Finding the pressure that gives Ga3Co2Ir (P4/mmm) the wanted lattice parameter a

This search looks for the pressure at which the lattice parameter a of Ga3Co2Ir (P4/mmm) hits 2.897 Å to within 0.002 Å, using PBEsol as implemented in the unnamed plane-wave code. Only 0, 3, 6 and 9 GPa are available as settings for a run.

Our first setting is 0 GPa. It gives 2.924 Å. The value so far is too high. Since pressure usually shortens the lattice parameters, the next setting to try is 6 GPa, which gives 2.898 Å. That meets the target of 2.897 Å within the tolerance, so no further runs are needed.